# Finding the biaxial strain in the (0001) plane at which SiGe4SnN8 (R3m) has the band gap we want

Which biaxial strain in the (0001) plane brings the band gap of SiGe4SnN8 (R3m) to 2.076 eV? We accept anything within 0.005 eV. To find out, we run r2SCAN in the unnamed plane-wave code. There are runs at -1, -0.5, 0, +0.5 and +1 %. Those are the only settings we can use.

We start at 0 %. The result is 2.060 eV. The result is too low. We need a second point to see the trend. At -1 % we get 2.107 eV.

Use the last two points for a linear estimate. That gives about -0.34 %. The available setting nearest to it is -0.5 %, with 2.085 eV. The target 2.076 eV lies between the results for -0.5 % and 0 %. These two are neighbours among the settings. Neither result is within the tolerance. The closest is -0.5 %, with 2.085 eV. A straight line between the two results reaches the target at about -0.32 %.